Using VASP 6.6.1 with LDA, we go through 14 crystals that contain platinum, one at a time, to find a mean nearest-neighbour distance of 2.5271 Å within 0.0100 Å. Below, each candidate is listed with its mean atomic mass, which we already know.

```
candidate	mean atomic mass (u)
CoNi4Pt2Ru (Pmmm)	98
NiPt2Si6 (P-3m1)	69
AlCuPt (P3m1)	95
AlCuAgPt (Pmmm)	98
AgPtW3Mo3 (Pmmm)	143
Ti2NiPtSi4 (Pm)	58
AgPtRu3 (R3m)	121
PdPt3Si4 (Pm)	100
LiPt8 (I4/mmm)	174
PdPt (CsCl type)	151
ZnPtSn2 (P-3m1)	124
PtRh (R-3m)	149
PtSi (Pmma)	112
CoPt (R-3m)	127
```

Earlier results give us a hint for crystals that contain platinum. Those whose mean atomic mass is higher mostly have a mean nearest-neighbour distance that is larger, so we pick candidates with that in mind. The search begins with ZnPtSn2, which gives 2.6416 Å. We need to come down, so we try a lower mean atomic mass: AlCuPt at 95 u, which gives 2.5228 Å. That lies close enough to 2.5271 Å, so this is the crystal the search was meant to find.